For NbInS4 (Cmmm), which pressure brings the mean nearest-neighbour distance to 2.443 Å, give or take 0.002 Å? We find out by running CHGNet 0.3.0 in the chgnet package. Calculations can be done at 0, 2, 4, 6 and 8 GPa and at no other settings.

Starting at 0 GPa, we obtain 2.468 Å.

The current value is too high. From physics, pressure usually brings the atoms closer together, so the search moves on to 2 GPa. The result is 2.454 Å.

Going by a straight line through the two latest runs, the target sits at about 3.6 GPa. We run at 4 GPa and obtain 2.442 Å.

This is within the tolerance, and no further runs are needed.